## Which biaxial strain in the (001) plane gives NiF2 (P4_2/mnm) the wanted density

This entry tracks a search over biaxial strain in the (001) plane for NiF2 (P4_2/mnm). The target is a density of 4.61 g/cm³ within 0.01 g/cm³, and each run uses PET-OMat-S in UPET. Of all possible settings, only -1.6, -0.8, 0, +0.8 and +1.6 % can be used in a run.

Run 1, at 0 %, comes out at 4.65 g/cm³. Because stretching a crystal usually lowers its density, a value that is too high means stepping toward +1.6 %. Result: 4.56 g/cm³. The target should fall at about +0.71 %, going by a straight line through the last two runs. +0.8 % is the nearest available choice and gives 4.61 g/cm³. Close enough to 4.61 g/cm³. Done after three runs.

For reference, here are the runs above in the sequence they were carried out.

```
strain (%)  density (g/cm³)
0                      4.65
1.6                    4.56
0.8                    4.61
```